Which pressure brings the elastic constant C11 of FeSi (P2_13) to 517.1 GPa within 6.0 GPa? Runs with PBEsol in VASP answer this. The search is limited to 0, 4, 8, 12 and 16 GPa. Runs at other settings are not possible.

A first calculation at 0 GPa returns 422.9 GPa. The first run used an end setting and gave a value that was too low. Only settings on one side remain. The next is 8 GPa, which gives 483.9 GPa. From the last two runs, a straight line hits the target at roughly 12.4 GPa. At 12 GPa, the closest setting, the result is 513.2 GPa. This is within the tolerance, so the search ends.